Which of 10 crystals of space group P3m1 that contain sulfur has a density of 5.25 g/cm³, within 0.10 g/cm³, is examined here with rSCAN in VASP, the density being calculated for one candidate at a time.

The mean atomic mass is already known for each candidate and is listed in the following table.

| candidate | mean atomic mass (u) |
|---|---|
| ReWMoS9 | 63 |
| Cd2TeS | 96 |
| Zn3SeS2 | 57 |
| Hg3SeS2 | 124 |
| Zn2TeS | 73 |
| ZnCdSeS | 72 |
| MgZnSeS | 50 |
| Hg2TeS | 140 |
| CdHgSeS | 106 |
| Cd3SeS2 | 80 |

Earlier results indicate that, within crystals of space group P3m1 that contain sulfur, the density mostly rises with the mean atomic mass: those with a higher mean atomic mass have a higher density. The search was directed on this basis. The search is begun with Zn3SeS2, giving 4.57 g/cm³. This result is too low, so a crystal with a higher mean atomic mass is taken next: ZnCdSeS, with a mean atomic mass of 72 u. It gives 4.98 g/cm³. A straight-line estimate through the latest two results gives a mean atomic mass of about 82 u. Of the candidates not yet calculated, Cd3SeS2 lies nearest, at 80 u, and yields 5.02 g/cm³. From a straight line through the last two points, the target is expected near a mean atomic mass of 126 u. Among those remaining, Hg3SeS2 (124 u) is nearest, and its calculation gives 7.55 g/cm³. This result is too high, so a crystal with a lower mean atomic mass is taken next: Cd2TeS, with a mean atomic mass of 96 u. It gives 5.30 g/cm³. This crystal meets the target within the tolerance and is thus the one being looked for.